Among 9 crystals that contain tin, the search is for a crystal with a Fermi velocity of 4.453 ×10⁵ m/s, within 0.200 ×10⁵ m/s, and the candidates are taken one by one and calculated with revPBE using VASP 6.6.1.

Each candidate's mean atomic mass is available beforehand and is given in the following table.

| candidate | mean atomic mass (u) |
|---|---|
| SnPbBiAs (R3m) | 152 |
| SnPbBiP (R3m) | 141 |
| SnPbBiSb (R3m) | 164 |
| Ni3Sn (Fm-3m) | 74 |
| VGeSnC (Pmm2) | 64 |
| VSnPbC (Pmm2) | 97 |
| TiSnC2 (R-3m) | 48 |
| Ti3Sn (Cu3Au type) | 66 |
| SiSn (R-3m) | 73 |

Previous results for crystals that contain tin suggest a common trend: where the mean atomic mass is higher, the Fermi velocity is mostly higher as well, and the search draws on this. The first crystal calculated is SnPbBiP, which gives 6.989 ×10⁵ m/s. The result is too high, so a candidate with a lower mean atomic mass is needed, and Ni3Sn, at 74 u, gives 4.466 ×10⁵ m/s. With this result, the crystal in question is identified as the one that was sought, after two runs in total.